Locating the biaxial strain in the (11-20) plane at which Ti3CN2 (P-3m1) reached the desired density

For Ti3CN2 (P-3m1), the aim was to find the biaxial strain in the (11-20) plane at which the density came to 5.259 g/cm³, to within 0.006 g/cm³. This was done by calculations with PET-OMAD-S, using UPET. No settings other than 0, +0.5, +1 and +1.5 % could be used for the runs.

The value obtained in the first run, at +0.5 %, was 5.331 g/cm³. The current result was too high. As stretching a crystal usually lowers its density, the setting was moved to +1 %, where the value came out at 5.293 g/cm³.

A linear estimate from the last two runs placed the target near +1.45 %. The run was made at the nearest available setting, +1.5 %, and gave 5.256 g/cm³. Since the value was within the tolerance, the search concluded, having required three runs in all.